The aim is to find the pressure at which the lattice parameter a of Zn2GaAgO4 (P2/m) reaches 5.4707 Å, within 0.0050 Å. Calculations with PET-OMat-S in UPET answer this. Calculations could be carried out at 0, 2, 4 and 6 GPa and at no other settings.

Run one is at 0 GPa, with a result of 5.5104 Å. The value obtained so far is too high. Since pressure usually shortens the lattice parameters, the search moves to 2 GPa. This run gives 5.4700 Å. The result falls within the tolerance. In total, the search took two runs. An interpolation between the runs places an exact value of 5.4707 Å near 1.97 GPa.